The task was to determine the pressure that brings the mean nearest-neighbour distance of NiCu3Ag2Sn2 (R3m) to 2.6218 Å within 0.0020 Å. I used PBE in the unnamed code for this. The calculations can only be carried out at 0, 1.5, 3 and 4.5 GPa, so the answer is limited to these settings.

I began at 0 GPa, which gave 2.6527 Å. It is known that pressure usually brings the atoms closer together. As the value was too high, the next run used 3 GPa, and the result was 2.6316 Å. The last two runs, joined by a straight line, suggest about 4.4 GPa. At 4.5 GPa, the nearest setting available, the result was 2.6222 Å. With this result the target is met within the tolerance, after three runs.